**Effect of strain along [001] under uniaxial stress on the maximum atomic spin moment of Mn3NiN (Pm-3m)**

The target is a maximum atomic spin moment of 1.997 μB for Mn3NiN (Pm-3m), within 0.010 μB. To find the strain along [001] under uniaxial stress that gives it, runs with PBEsol in VASP were made. For this search, the permitted settings are -1.5, -0.75, 0, +0.75 and +1.5 % and no others.

The search begins at 0 %, which gives 2.029 μB.

Since the value is too high and the direction is not yet known, a second run follows at -1.5 %, giving 1.940 μB.

Drawing a straight line through the last two results puts the target near -0.54 %, so the next run is at -0.75 %. It gives 2.003 μB.

That is close enough to 1.997 μB, so the search stops after three runs.

For reference, the complete set of runs is tabulated here in chronological order.

\begin{tabular}{lr}
\hline
strain (\%) & max. spin moment of an atom (μB) \\
\hline
0 & 2.029 \\
-1.5 & 1.940 \\
-0.75 & 2.003 \\
\hline
\end{tabular}